This problem asks for the pressure that brings the minimum direct gap of TaVO5 (I4mm) to 0.43 eV, within 0.01 eV. Each run is a PBEsol calculation in Quantum ESPRESSO. Calculations can be carried out only at the following settings: 0, 4, 8 and 16 GPa.

A first run is made at 0 GPa. It gives 0.16 eV. The first run, at the extreme setting, gave a value that was too low, which leaves only one direction open. The run at 8 GPa comes next and yields 0.27 eV. Drawing a straight line through the last two points puts the target near 19.6 GPa. The next run is therefore made at 16 GPa, the nearest available setting, and gives 0.43 eV. This lies within the tolerance of the target value, and no further runs are needed.